Among 11 crystals of space group P2/m, I looked for one with a mean nearest-neighbour distance of 2.4093 Å (within 0.0300 Å), calculating candidates one by one with MACE-MPA-0 in MACE. The candidates and their known mean atomic masses are as follows.

```
candidate	mean atomic mass (u)
RuOsAs4	98
Sc2GaInN4	41
Al2Cu	39
Ga5InN6	46
Co2RhRu	80
NbMo3	95
AgW3	165
Ni2AgAu	106
GeSn3O8	46
SiSn3O8	43
Ti3NbO8	30
```

For crystals of space group P2/m, previous results indicate that the mean atomic mass and the mean nearest-neighbour distance tend to rise together: where the mean atomic mass is higher, the mean nearest-neighbour distance is mostly larger as well. This informs the order of candidates.

For the first candidate, Ti3NbO8, the mean nearest-neighbour distance comes out as 1.9913 Å. Too low, so Co2RhRu was next, as its mean atomic mass of 80 u is higher. The result was 2.4088 Å. This crystal is accordingly the one that was being looked for, and no further candidates need to be examined.